Here 8 point defects in crystals that contain tantalum are screened for a change in volume per atom of 0.42 %, with a tolerance of 0.10 %, by calculating one candidate after the other with rev-vdW-DF2 in VASP 6.6.1. Here are the values of distance to the site's neighbours for the candidates, all from earlier calculations:

```
candidate,crystal structure,defect,mean distance to neighbours (Å)
TaWTe4,P-6m2,"Bi-doped, cell of 24 atoms",3.0281
Ta2CuS4,P3m1,"N-doped, cell of 28 atoms",1.9311
Ta2Se,P4/nmm,"W-doped, cell of 24 atoms",3.0088
TaWTe2Se2,P3m1,"12.5% N, +2% biaxial strain in the (0001) plane",2.0152
TaReMo2S8,Pmm2,"N-doped, cell of 24 atoms",2.0092
TaPtSe4,P-3m1,"In-doped, cell of 24 atoms",2.6774
TaWS4,P-3m1,4.17% As,2.6442
TaTeSe,P-6m2,"Bi-doped, cell of 24 atoms",3.0695
```

For point defects in crystals that contain tantalum, earlier results show that the change in volume per atom is mostly larger where the distance to the site's neighbours is larger, so the search follows that trend.

First up is TaWTe2Se2 with 12.5% N, with a result of -0.43 %.

The value falls short, so the next choice is TaWS4 with 4.17% As, whose distance to the site's neighbours of 2.6442 Å is larger. Its result is 0.48 %.

That matches the target of 0.42 %, and the search ends after two runs.